# Screening crystals that contain silicon for a target band gap

Goal: one of 14 crystals that contain silicon with a band gap of 8.38 eV, within 0.20 eV. Candidates are calculated singly with G0W0@PBEsol in VASP. Before these calculations, I relaxed the crystal structures with r2SCAN.

The candidates and their known mean atomic mass are as follows.

| candidate | structure | mean atomic mass (u) |
|---|---|---|
| Si5Ge | P-3m1 | 35.51 |
| InCuSi2O6 | R3 | 33.05 |
| Si3Ge | Cmcm | 39.22 |
| SiSe2 | C222_1 | 62.01 |
| HfSi3Ge2N8 | Cc | 37.15 |
| Ba2TiSiO6 | Fm-3m | 44.66 |
| Si9Pb | I-4 | 46.00 |
| SiGeO4 | Cmmm | 27.45 |
| SiO2 | rutile | 20.03 |
| SiS2 | C222_1 | 30.74 |
| SiGe | P3m1 | 50.36 |
| SiGe3 | P3m1 | 61.49 |
| TiSiO4 | Cmmm | 23.32 |
| Sr2Si | antifluorite | 67.78 |

Earlier results for crystals that contain silicon show that those with a higher mean atomic mass mostly have a smaller value of band gap. I use this to choose the next candidate.

For SiGeO4, the first candidate, the band gap comes out as 5.73 eV.

That is too low, so I take a crystal with a lower mean atomic mass next: SiO2, whose mean atomic mass is 20.03 u. It gives 8.45 eV.

With this crystal the search is complete after two runs.